The aim is to locate the strain along [110] under uniaxial stress for which the volume per atom of CsCl (rock salt) comes to 40.628 Å³ within 0.020 Å³, using PET-OMAD-S in UPET. Keep in mind that the available settings are limited to -2, -1, 0, +1 and +2 %.

The first run, at 0 %, gives 40.870 Å³.

At this point the result is too high. We know that stretching a crystal usually gives it more volume, so the search moves to -2 %, and that run gives 40.622 Å³. That falls within the tolerance, so no further runs are needed.